The task is to determine the biaxial strain in the (001) plane that brings the volume per atom of CdAg (CsCl type) to 19.599 Å³, allowing a deviation of 0.008 Å³. Each run is a PET-OMat-S calculation in UPET. Consider only 0, +0.75, +1.5 and +2.25 %, since runs at any other setting are not possible here.

Start with 0 %. The result is 19.523 Å³.
The current result is too low. It is known that stretching a crystal usually gives it more volume. The search therefore moves to +1.5 %, which gives 19.579 Å³.
A straight line through the last two runs reaches the target at about +2.04 %. The nearest available setting is +2.25 %, which gives 19.621 Å³.
The settings +1.5 % and +2.25 % are neighbours, and the target 19.599 Å³ lies between their results, but neither result is within the tolerance. The closer of the two is +1.5 %, with 19.579 Å³. Linear interpolation between the two results reaches the target at about +1.86 %.